The question was which of 12 crystals that contain titanium had a density of states at the Fermi level of 1.0 states/eV per atom, within 0.1 states/eV per atom. It was answered by PBEsol calculations in FLEUR MaX-R8.1, one candidate after another. The crystal structures had been relaxed with PBE before these calculations. The table below gives the known mean atomic mass of each candidate.

```
candidate,mean atomic mass (u)
TiMo (R-3m),71.9
TiSi2 (Fddd),34.7
Ba2TiNbO6 (P4/mmm),51.1
TiAl2 (I4/mmm),33.9
TiNbMo2 (Heusler),83.2
ZrTiH4 (C2/m),23.9
TiMo (Cmmm),71.9
TiSi2 (fluorite),34.7
ZrTiCu2 (Pmma),66.5
TiMo (CsCl type),71.9
TiSi2 (Immm),34.7
TiGe2 (Immm),64.4
```

Candidates were chosen using a trend seen in earlier results for crystals that contain titanium, where a higher mean atomic mass mostly came with a higher density of states at the Fermi level.

The first calculation, for TiSi2 (Fddd), gave a density of states at the Fermi level of 0.4 states/eV per atom. Since the value was too low, TiGe2 was calculated next, as its mean atomic mass of 64.4 u was higher. The result was 0.6 states/eV per atom. The value fell short of the target, so the search moved to a higher mean atomic mass, taking TiNbMo2 (83.2 u). It gave 1.2 states/eV per atom. Being too high, this pointed to a crystal with a lower mean atomic mass. The choice was TiMo (R-3m), with 71.9 u, and it gave 1.3 states/eV per atom. Against expectation from the mean atomic mass, the result for TiMo (R-3m) moved away from the target. The search continued with other candidates. Since the value was too high, ZrTiCu2 was calculated next, as its mean atomic mass of 66.5 u was lower. The result was 1.0 states/eV per atom. ZrTiCu2 met the target with 1.0 states/eV per atom, after five runs.